**Strain along [001] under uniaxial stress as a route to a target transverse strain in BaZrO3 (cubic perovskite)**

The strain along [001] under uniaxial stress is varied until the transverse strain of BaZrO3 (cubic perovskite) comes to 0.39 %, within 0.04 %. The runs use rigid-ion Morse in LAMMPS. The available settings are -2, -1, +1 and +2 %, and no others can be run.

The search starts at +1 %. The result is -0.18 %. So far the result is too low. It is known that a crystal that is stretched in one direction usually shrinks across it. This points to -2 % as the next setting, which gives 0.38 %. This is within the tolerance, and the search ends after two runs.